### Tuning the minimum direct gap of GaSe (R3m) by number of layers

To establish the number of layers at which the minimum direct gap of GaSe (R3m) equaled 1.105 eV to within 0.050 eV, a series of PBE+D3(BJ) calculations was run in Quantum ESPRESSO 7.5. Only the settings 1, 2, 3 and 4 layers were available for the calculations.

The starting point was 2 layers, with a result of 1.534 eV. As the value lay above the target and its dependence on the setting was not yet known, a second point at 1 layer was calculated. It gave 2.143 eV.

The result moved further from the target, and the search turned to the other side, at 4 layers, which gave 1.111 eV. This met the target of 1.105 eV within the tolerance, completing the search after three runs.